This search finds the share of O replaced by S that gives Li4GeO4 (Cmcm) a lattice parameter c of 7.128 Å, within 0.080 Å. Each run is a PBE calculation in VASP. Only the settings 0, 12.5, 50, 75 and 100 % can be computed.

The search starts at 100 %, which gives 7.764 Å. The opening run, at an extreme setting, gave too high a value. That leaves settings on a single side. Next is 75 %, with a result of 7.122 Å. This matches the target within the tolerance. The search ends here, after two runs. An interpolation between runs puts the setting for exactly 7.128 Å near 75.2 %.